We search 8 single layers for an electron affinity of 3.510 eV, allowing 0.020 eV. The candidates are calculated one after another with PBEsol+D3, using SIESTA.

The table below lists the band gap of every candidate, taken from earlier calculations.

```
candidate  band gap (eV)
CuCl               1.632
GaTe               1.637
CuBr               1.962
GaS                2.578
CuI                2.491
MgPb3I8            2.747
GaSe               2.236
Sb2Se3             0.820
```

The choice is guided by earlier results for single layers, in which a larger band gap mostly comes with a smaller electron affinity.

1. Our first choice is CuI, and its electron affinity is 1.992 eV.
2. The value falls short of the target, which points to a crystal with a smaller band gap. CuCl has 1.632 eV, and its calculation gives 3.770 eV.
3. A linear estimate based on the last two results points to a band gap of about 1.758 eV. We take GaTe, whose band gap of 1.637 eV is closest among those left, and get 3.649 eV.
4. This is too high, so the next candidate should have a larger band gap: CuBr, with 1.962 eV. It gives 3.151 eV.

To summarize the outcome: the wanted crystal should have a band gap between 1.637 eV and 1.962 eV, judging by the results and by the rule used throughout. None of the untried candidates lies there, so the search stops without a match. For reference, the closest value is 3.649 eV, found for GaTe.